Calculations with PBE in VASP are used to find, among 11 crystals of space group P3m1, one with a volume per atom of 21.02 Å³ within 0.40 Å³. Each calculation treats a single candidate. The candidates are listed below with their mean atomic mass, which is known beforehand.

| candidate | mean atomic mass (u) |
|---|---|
| CaGaSiH | 34.7 |
| B5P | 14.2 |
| ZnGaSiH | 41.0 |
| Fe5Pt | 79.1 |
| BaH2 | 46.4 |
| AlIn3Sb2N2 | 80.4 |
| Ti2BeAlB | 28.5 |
| Be3Te2S | 52.4 |
| AlGa5N6 | 38.3 |
| GeSn5 | 111.0 |
| Zn4O | 55.5 |

Within crystals of space group P3m1, those with a higher mean atomic mass have in earlier results mostly shown a larger volume per atom. The next candidate is chosen with this in mind. The first candidate is Fe5Pt, whose volume per atom comes out as 12.13 Å³. Being below the target, the result points to a crystal with a higher mean atomic mass. For GeSn5, with 111.0 u, the calculation gives 34.58 Å³. A straight line through the last two results places the target at a mean atomic mass of about 91.7 u. Of the remaining candidates, AlIn3Sb2N2 comes nearest (80.4 u), and it gives 20.75 Å³. The result for AlIn3Sb2N2, 20.75 Å³, meets the target of 21.02 Å³. The search ends after three runs.